The task is to find the biaxial strain in the (110) plane at which Li2S (antifluorite) has a minimum direct gap of 5.7 eV, within 0.1 eV. The runs use G0W0@PBE in VASP 6.6.1. All structures come from an earlier relaxation with PBEsol, a different method. Only the following settings are available: -1.5, 0, +1.5 and +3 %.

A first calculation at 0 % yields 6.1 eV.

Too high so far. A second run at +3 %, needed to see the direction, gives 5.7 eV. Since this lies within the tolerance of the target value, no further runs are needed.